Search among point defects in crystals that contain oxygen for a target substitution energy

Which of 11 point defects in crystals that contain oxygen has a substitution energy of -2.21 eV, within 0.20 eV? The substitution energy is calculated with PBEsol in SIESTA, one candidate at a time. The table gives the distance to the site's neighbours of every candidate from earlier calculations.

| candidate | crystal structure | defect | mean distance to neighbours (Å) |
|---|---|---|---|
| BiSbO4 | Cmmm | F-doped, cell of 24 atoms | 2.1138 |
| Si3Bi2O9 | P6_3/m | S-doped, cell of 28 atoms | 2.1325 |
| Ba2ZnMoO6 | Fm-3m | N-doped, cell of 40 atoms | 1.9345 |
| Cs2CdSe2O6 | R-3m | Zn-doped, cell of 44 atoms | 2.1702 |
| LiInO | Cmmm | Mg-doped, −0.8% biaxial strain in the (110) plane, cell of 24 atoms | 1.9330 |
| Ba2LaNbO6 | C2/m | Cl-doped, cell of 30 atoms | 2.5250 |
| WSnO5 | Pmc2_1 | Al-doped, cell of 28 atoms | 1.9344 |
| CdCO | I2_12_12_1 | B-doped, cell of 24 atoms | 1.4222 |
| ScInCu2O4 | P2/m | Si-doped, cell of 32 atoms | 1.8299 |
| W3MoO12 | Pmm2 | Ta-doped, cell of 32 atoms | 1.9287 |
| AlGaAg2O4 | P-3m1 | Si-doped, cell of 32 atoms | 1.8488 |

For point defects in crystals that contain oxygen, earlier results link a larger distance to the site's neighbours to a higher substitution energy in most cases. The choice follows this rule.

First candidate: Zn-doped Cs2CdSe2O6. Its substitution energy comes out as -0.22 eV.

Too high. Next is a crystal with a smaller distance to the site's neighbours: N-doped Ba2ZnMoO6, at 1.9345 Å. It gives 4.70 eV.

The rule of thumb fails for N-doped Ba2ZnMoO6, whose result lies further from the target. The distance to the site's neighbours is not the only factor. Since we are above the target, the next candidate should have a smaller distance to the site's neighbours. We choose B-doped CdCO, whose distance to the site's neighbours is 1.4222 Å, and get -2.36 eV.

This is within the tolerance, and the search stops at this crystal after three runs.